Which of the crystals of space group I-4m2 that contain oxygen has the wanted minimum direct gap?

Among 8 crystals of space group I-4m2 that contain oxygen, we look for one with a minimum direct gap of 4.7 eV, within 0.1 eV. We calculate candidates one by one with HSEsol in VASP 6.6.1. r2SCAN supplies the relaxed structures on which these calculations rest. For each candidate, the table gives the known mean atomic mass.

| candidate | mean atomic mass (u) |
|---|---|
| YNbSi2O8 | 30 |
| NbAlSi2O8 | 25 |
| Mg4CdO5 | 29 |
| LaNbSi2O8 | 35 |
| ScNbSi2O8 | 27 |
| HfTiO4 | 48 |
| MgZn4O5 | 37 |
| Zn4CdO5 | 45 |

For crystals of space group I-4m2 that contain oxygen, earlier results link a higher mean atomic mass to a smaller minimum direct gap in most cases. We let this steer the search.

We start with MgZn4O5, whose minimum direct gap comes out at 2.7 eV.

Since the value lies below the target, we move to a lower mean atomic mass and take ScNbSi2O8, at 27 u. It yields 4.7 eV.

That value matches the target, 4.7 eV, and the search ends after two runs.